**Reaching a target density in Ga2AsP (P3m1) by adjusting the pressure**

The target is a density of 4.682 g/cm³ for Ga2AsP (P3m1), with a tolerance of 0.010 g/cm³. Runs with PBE in GPAW 26.7.0 are made at different values of the pressure until it is met. The accessible settings are limited to 0, 1.5, 3 and 4.5 GPa.

Starting at 0 GPa, the calculation returns 4.507 g/cm³.
The value so far is too low. It is known that pressure raises the density. The next run therefore uses 1.5 GPa, which gives 4.600 g/cm³.
A linear estimate from the last two results points to about 2.8 GPa. The closest setting that can be used is 3 GPa. It yields 4.687 g/cm³.
The target of 4.682 g/cm³ is thus met within the tolerance. The search ends after three runs.